## Screening of crystals of space group I-4 for a chosen value of the mean nearest-neighbour distance

The aim is to find, among 8 crystals of space group I-4, one with a mean nearest-neighbour distance of 2.3544 Å to within 0.0300 Å. I compute the mean nearest-neighbour distance for one candidate at a time using MACE-MPA-0 in MACE 0.3.16. For guidance, the table below gives the known mean atomic mass of each candidate.

| candidate | mean atomic mass (u) |
|---|---|
| Ca2MgGe2Pb | 76.2 |
| Be2GeSnAs4 | 63.6 |
| HfSnO4 | 60.2 |
| CaCu2PbSe4 | 86.3 |
| ZrHfTiSiO8 | 39.5 |
| SrZrRuPbO6 | 58.3 |
| ZrHfGe2O8 | 45.2 |
| SiGeSn2O8 | 38.8 |

For crystals of space group I-4, earlier results indicate that the mean nearest-neighbour distance is mostly larger where the mean atomic mass is higher. This guides my choice. I start with CaCu2PbSe4, whose mean nearest-neighbour distance comes out as 2.5322 Å. The value lies above the target, so I select Ca2MgGe2Pb, with a lower mean atomic mass of 76.2 u. I find 2.9891 Å. With Ca2MgGe2Pb, the value moved away from the target. Evidently the mean atomic mass is not the only factor at play. Since the value is too high, the next candidate should have a lower mean atomic mass. I take SrZrRuPbO6 (58.3 u), which yields 2.1519 Å. The last two results, joined by a straight line, place the target at a mean atomic mass of roughly 62.6 u. I take Be2GeSnAs4, whose mean atomic mass of 63.6 u is closest, and obtain 2.3442 Å. The value agrees with 2.3544 Å within the tolerance, so this crystal is the answer to the search.